The task: find, among 10 crystals of space group P-6m2, a crystal whose Young's modulus comes within 10.00 GPa of 478.87 GPa. UPET computes one candidate after the other with PET-OMAD-S.

Each candidate's formation energy comes from earlier calculations and appears in the table below.

```
candidate   formation energy (eV/atom)
La2AgPtGe2                       -0.92
Ta6AlSnC4                        -0.57
TiVC2                            -0.49
ZrHf5                             0.01
TiNbAlC                          -0.69
CuRh3                             0.05
In2SbP3                           0.11
SiGe                              0.01
Ta3MoN4                          -1.18
TaNb4CN4                         -1.16
```

Earlier data on crystals of space group P-6m2 suggest that the formation energy and the Young's modulus move apart: a higher formation energy mostly comes with a lower Young's modulus. The choice of candidates follows this.

First up is SiGe, yielding 115.20 GPa.

That is too low, so we pick a crystal with a lower formation energy: Ta3MoN4, with -1.18 eV/atom. It gives 479.60 GPa.

This crystal fits the target, and the search finishes after two runs.